# Finding the share of Se replaced by Te that gives PdPt3Se8 (R-3) a chosen volume per atom

Runs with MACE-MPA-0 in MACE are used to find the share of Se replaced by Te that brings the volume per atom of PdPt3Se8 (R-3) to 23.99 Å³, within 0.30 Å³. The choice is limited to 0, 37.5, 62.5, 87.5 and 100 %, since runs are possible only there.

The first result, at 87.5 %, is 24.48 Å³.
Too high, but a single run gives no direction. A second run at 37.5 % gives 21.81 Å³.
The target lies between the results at 37.5 % and 87.5 %, so the next run is at 62.5 %, between them. It gives 23.09 Å³.
The target of 23.99 Å³ falls between the results for the adjacent settings 62.5 % and 87.5 %, and neither is within the tolerance. Interpolation gives about 79 %. Of the settings available, 87.5 % is closest, with 24.48 Å³.

Below, each run appears in the order in which it was made.

| share replaced (%) | volume per atom (Å³) |
|---|---|
| 87.5 | 24.48 |
| 37.5 | 21.81 |
| 62.5 | 23.09 |